Which of 8 point defects in crystals that contain niobium reaches a defect formation energy of 4.148 eV, within 0.200 eV? To answer this, I computed the defect formation energy of one candidate at a time with SevenNet-l3i5 in SevenNet.

The following table gives the previously calculated outward shift of the neighbours for each candidate.

| candidate | crystal structure | defect | mean outward shift of neighbours (Å) |
|---|---|---|---|
| Ta3NbO10 | Amm2 | O vacancy (site 5 of 6), cell of 27 atoms | 0.4 |
| Ba2LaNbO6 | I4/m | La vacancy, cell of 39 atoms | 0.0 |
| NbMo2 | CdI2 type | Nb-on-Mo antisite, cell of 27 atoms | 0.0 |
| Hf2TiNb3N6 | P3m1 | N vacancy (site 3 of 6), cell of 47 atoms | 0.0 |
| Li16Nb2N8O | R-3 | N vacancy (site 1 of 2), cell of 26 atoms | 0.1 |
| NbWSi4 | C2/m | Si-on-W antisite, cell of 36 atoms | 0.1 |
| TaNbCo4 | F-43m | Co vacancy, cell of 23 atoms | -0.1 |
| NbN | Amm2 | Nb vacancy, −0.75% biaxial strain in the (11-20) plane, cell of 31 atoms | 0.1 |

Earlier results for point defects in crystals that contain niobium show that those with a larger outward shift of the neighbours mostly have a higher defect formation energy. I used this trend to guide the choice of candidates.

The search opened with the Nb-on-Mo antisite in NbMo2, which yielded -0.316 eV. With the result too low, I selected the N vacancy in Li16Nb2N8O, which has a larger outward shift of the neighbours of 0.1 Å. It yielded 4.233 eV. With this result inside the tolerance, I identified this crystal as the one sought.